This section asks one question. What pressure gives AlB3N4 (Amm2) a band gap of 2.361 eV, within 0.007 eV? Runs with rVV10 in VASP 6.6.1 settle it. The calculations can be done at 0, 0.5, 1, 1.5 and 2 GPa only.

At 0 GPa, the first run yields 2.415 eV. The search started from an extreme setting. That run gave a value that was too high. All remaining settings therefore lie on one side. The next choice was 0.5 GPa, which gave 2.374 eV. This moved toward the target, but not far enough. We go further, to 1.5 GPa. The result is 2.304 eV. The target lies between the results at 0.5 GPa and 1.5 GPa. The next run is at 1 GPa, between the two. It gives 2.338 eV. Two neighbouring settings, 0.5 GPa and 1 GPa, bracket the target of 2.361 eV. Their results both fall outside the tolerance. No other settings lie between them. The best is 0.5 GPa, with 2.374 eV. Interpolating in a straight line gives about 0.68 GPa.